The task is to find the biaxial strain in the (001) plane at which NbBiBr8 (C2/m) has a minimum direct gap of 1.392 eV, within 0.006 eV. The runs use HSE06@PBE in GPAW. The geometries come from an earlier relaxation with PBE+D3(BJ). The calculations can be done at -1.5, -0.75, 0, +0.75 and +1.5 % and at no other setting.

First run: 0 %, giving 1.443 eV. The result exceeds the target. To find the direction, a second run is made at -1.5 %. Result: 1.502 eV. By a linear estimate the target lies near +1.30 %. The nearest setting available is +1.5 %. Result: 1.392 eV. This lies within the tolerance. The search ends.